Question: at which strain along [100] under uniaxial stress does the minimum direct gap of BiI (C2/m) reach 0.618 eV, within 0.006 eV? Calculations with PBE+D3(BJ) in VASP 6.6.1 are used to answer it. The settings at which a run can be performed are 0, +1, +2 and +3 %, and no intermediate values are available.

Starting point: 0 %, with a result of 0.534 eV.

The first run used the outermost setting and gave a value that is too low. Only settings on one side remain, so the next run uses +2 %. It gives 0.614 eV. This is within the tolerance of the target, and the search stops after two runs.